## A crystal with a chosen effective electron mass among crystals that contain magnesium

Among 11 crystals that contain magnesium, the task is to find one with an effective electron mass of 0.36 mₑ, within 0.01 mₑ. Candidates were run with r2SCAN in VASP, one by one.

The table lists the minimum direct gap of the candidates, as obtained in earlier calculations.

```
candidate             minimum direct gap (eV)
Mg3ZnS4 (P3m1)                           3.31
MgPb3S4 (R-3m)                           1.04
CaMg2N2 (P-3m1)                          2.76
MgZnIn4O8 (F-43m)                        2.22
MgSnAsP (I2_12_12_1)                     1.37
Mg4SiSnO8 (F-43m)                        3.97
MgZnTeSe (P3m1)                          1.00
MgO (wurtzite)                           4.23
MgCd3Se4 (Amm2)                          1.45
MgZn2Te2Se (Cm)                          1.47
MgZnAl4O8 (F-43m)                        5.29
```

Earlier results for crystals that contain magnesium show that those with a larger minimum direct gap mostly have a larger effective electron mass. This guides the choice of the next candidate. The search begins with Mg3ZnS4, which gives 0.26 mₑ. Too low, so we looked for a larger minimum direct gap. The choice is MgZnAl4O8, whose minimum direct gap is 5.29 eV, and the result is 0.38 mₑ. Above the target, so the search turns to a smaller minimum direct gap. For MgO, with a minimum direct gap of 4.23 eV, the result is 0.36 mₑ. So this is the crystal we were after, and no further candidates need checking.